## Finding a crystal with a given electron affinity among sheets that contain selenium

Among 11 sheets that contain selenium, we look for one with an electron affinity of 3.94 eV ± 0.07 eV. Candidates are calculated one by one with LAK in VASP. Structure relaxation had been done beforehand with PBE+D3(BJ).

From earlier calculations, the candidates have the following band gaps:

| candidate | form | band gap (eV) |
|---|---|---|
| ZrSn3Se8 | 2 layers | 0.76 |
| HfSe2 | 2 layers | 0.96 |
| GeSn2Se6 | 3 layers | 0.89 |
| ZrHfSe2S2 | single layer | 1.11 |
| WMoSe4 | 2 layers | 1.36 |
| WSe2 | single layer | 1.84 |
| GeSeS | 2 layers | 0.36 |
| Bi2TeSe2 | parallel, Se over Se | 1.46 |
| ZrHfSeS3 | 2 layers | 1.25 |
| SnSeS | 3 layers | 1.36 |
| Bi2Te2Se | 3 layers | 0.70 |

Among sheets that contain selenium, a larger band gap has mostly gone with a smaller electron affinity in earlier results, and the search uses this.

The search starts with GeSeS, which yields 5.79 eV. The result lies above the target. A crystal with a larger band gap comes next, ZrHfSeS3 (1.25 eV), and gives 5.17 eV. Since the value exceeds the target, we pick Bi2TeSe2, with a larger band gap of 1.46 eV. Its result is 4.44 eV. The value is too high. Moving to a larger band gap, we take WSe2, whose band gap is 1.84 eV, and obtain 3.36 eV. No untried candidate has a band gap between 1.46 eV and 1.84 eV, which is where the results and the search rule place the wanted crystal. The search therefore stops here. Of all results, the one for Bi2TeSe2 came closest, with 4.44 eV.